Finding the biaxial strain in the (001) plane that gives HfH2 (I4/mmm) a target basal-plane phonon-limited resistivity at 300 K

The task is to find the biaxial strain in the (001) plane that puts the basal-plane phonon-limited resistivity at 300 K of HfH2 (I4/mmm) at 10.3 μΩ cm, with a tolerance of 0.2 μΩ cm. We calculate with PBEsol, using the unnamed code. The available settings are -1.6, -0.8, 0, +0.8 and +1.6 %. There are no runs at any other setting.

Starting point: 0 %, which gives 11.8 μΩ cm. +1.6 % next, since the result is too high and a single run shows no direction. It gives 10.3 μΩ cm. That is within the tolerance, so the search stops here.